The task was to find which of 10 crystals of space group P-62m that contain molybdenum had a longitudinal speed of sound of 3.6 km/s, within 0.1 km/s. The longitudinal speed of sound was calculated with PET-OMat-S in UPET for one candidate at a time. Before the search began, the mean atomic mass of each candidate was known. It is given below.

```
candidate	mean atomic mass (u)
RuMoSi	75.03
HfNb2Mo3N6	61.35
CoMoGe	75.84
Mo6As5P	81.77
TiMoSi	57.30
Mo6Si2Ge	78.28
Hf2NbMo3N6	68.48
TiMoGe	72.15
NbMoSi	72.31
Hf6Ga2Mo	145.15
```

The choice was guided by earlier results for crystals of space group P-62m that contain molybdenum, in which a higher mean atomic mass was mostly found together with a lower longitudinal speed of sound.

For the first candidate, TiMoSi, the longitudinal speed of sound was 6.9 km/s.

This was too high, so a crystal with a higher mean atomic mass was chosen next: Hf6Ga2Mo, whose mean atomic mass was 145.15 u. It gave 3.5 km/s.

The result was within the tolerance, so this crystal was the one looked for.